The question now is which of 12 crystals that contain tin has a bulk modulus of 130 GPa, to within 4 GPa. I calculate the bulk modulus with PET-OMat-S in UPET 0.3.1, one candidate at a time.

Earlier calculations give me the mean nearest-neighbour distance for each candidate, as follows.

| candidate | mean nearest-neighbour distance (Å) |
|---|---|
| CaMgSn2 (P4/mmm) | 3.2950 |
| Co4GeSn (Pmc2_1) | 2.4471 |
| Mg2GeSnO6 (R3) | 1.9766 |
| Ni3Au2Sn2 (Cm) | 2.5492 |
| ZnSnN2 (P-4m2) | 2.0759 |
| Si5Sn3 (P-43m) | 2.4918 |
| Y2AlSi2Sn (C2/m) | 2.7908 |
| HfSnS4 (P2_1/c) | 2.5225 |
| Cs4SnPb3I12 (Pm) | 3.3533 |
| Si6SnC (R3m) | 2.1648 |
| SnPb4Se5 (I4/mmm) | 3.0702 |
| Si3Sn (P-4m2) | 2.4520 |

Earlier results tell me that, for crystals that contain tin, the bulk modulus mostly goes down when the mean nearest-neighbour distance goes up. This guides which candidate I try next.

The first candidate is Si6SnC. It gives 90 GPa.

That is too low, so I turn to a crystal with a smaller mean nearest-neighbour distance: Mg2GeSnO6, at 1.9766 Å. It gives 148 GPa.

From a linear estimate based on the last two results, the target should lie near a mean nearest-neighbour distance of 2.0350 Å. The closest remaining candidate is ZnSnN2 (2.0759 Å). It gives 133 GPa.

This is near enough to 130 GPa, and I take this crystal as the one sought.